Setting the band gap of Mg2Cd3Te4Se (Cm) by strain along [010] under uniaxial stress

The target is a band gap of 1.03 eV for Mg2Cd3Te4Se (Cm), within 0.01 eV. To find the strain along [010] under uniaxial stress that gives it, runs with PBE in GPAW were made. Runs are restricted to -1.5, 0, +1.5 and +3 %, and no intermediate settings can be computed.

With the first setting, 0 %, the value is 1.09 eV.

With the value above the target and only one run so far, a second run at −1.5 % is needed. It yields 1.04 eV. This lies within the tolerance, and the search ends here.